This report follows a search among 15 films that contain sulfur. The target is an electron affinity of 4.19 eV within 0.05 eV, and we calculate each candidate with PBEsol in VASP. The candidates and their band gaps, known from earlier calculations, appear in the table.

```
candidate        crystal structure                   film  band gap (eV)
CdHgSeS(11-20)                P3m1                  4.2 Å            1.8
Cd2TeS(110)                      –  9 Å, S at the surface            1.0
MgBeHgS3(11-20)               P3m1                  5.8 Å            2.1
Zn3Hg2S5(11-20)                R3m                  7.8 Å            1.5
Bi2SO2(100)                   Pnnm                  7.6 Å            1.6
CuBiS2(100)                   Pnma                 15.4 Å            0.3
CdS(110)               zinc blende                 10.4 Å            1.5
Mg2Zn3S5(11-20)                R3m                  3.9 Å            3.1
K2S3(100)                   Cmc2_1                 14.3 Å            1.3
Ag3PS4(100)                 Pmn2_1                  3.8 Å            1.8
Zn5SeS4(11-20)                 R3m                  7.7 Å            2.4
PtS(101)                  P4_2/mmc                 15.1 Å            0.4
Cu2SiS3(110)                Cmc2_1                 16.3 Å            1.1
LaCuSO(100)                 P4/nmm                  7.9 Å            1.6
CdPbS2(11-20)                 R-3m                  6.0 Å            0.5
```

Earlier results for films that contain sulfur show that those with a larger band gap mostly have a smaller electron affinity, and this guides the choice.

1. We start with Zn5SeS4(11-20), which gives 3.57 eV.
2. We are below the target and move to a smaller band gap: Bi2SO2(100), at 1.6 eV, yields 3.34 eV.
3. Bi2SO2(100) does not follow the rule of thumb: its result moves away from the target. Other factors besides band gap play a part, and we keep searching. We are below the target and move to a smaller band gap: CdPbS2(11-20), at 0.5 eV, yields 4.19 eV.

The result identifies this crystal as the one sought, which completes the search.